## Screening of crystals that contain gallium for a target mean nearest-neighbour distance

Which of 13 crystals that contain gallium has a mean nearest-neighbour distance of 2.451 Å, within 0.030 Å, is determined by calculating the mean nearest-neighbour distance for one candidate at a time with vdW-DF-cx in SIESTA.

Known values of mean atomic mass for all candidates are given in the following table.

```
candidate	structure	mean atomic mass (u)
BaGa2H2	P-3m1	55.76
Ga4Sb3P	Amm2	84.39
GaSb3Te4Se2	Cm	110.33
Li3Al2GaO6	C2/m	20.04
GaAgSeS	I2_12_12_1	72.16
Hf3GaN2	Immm	105.53
Ga2InN3	P3m1	49.38
GaInSe2	P-6m2	85.62
LiGa2Rh	Heusler	62.32
Ga4AsN3	P-43m	49.48
AlGaIn2O6	Cm	42.23
GaIn3Sb2As2	R3m	100.94
GaInS2	P-6m2	62.17
```

A trend is known from earlier results for crystals that contain gallium: a higher mean atomic mass mostly goes with a larger mean nearest-neighbour distance. It is applied here to guide the choice.

The search starts with LiGa2Rh, which gives 2.622 Å. As the last value lies above the target, Ga2InN3, with a lower mean atomic mass of 49.38 u, follows. It yields 1.989 Å. By linear estimate, the target corresponds to a mean atomic mass of about 58.82 u. The next candidate is therefore BaGa2H2, whose mean atomic mass is 55.76 u. It gives 1.905 Å. The value obtained for BaGa2H2 moved in the wrong direction, so the mean atomic mass alone does not decide the outcome. Further candidates are calculated. With the result too low, GaInS2 is calculated next, as its mean atomic mass of 62.17 u is higher. The value obtained is 2.462 Å. This crystal is therefore the one sought, and the search ends after four runs.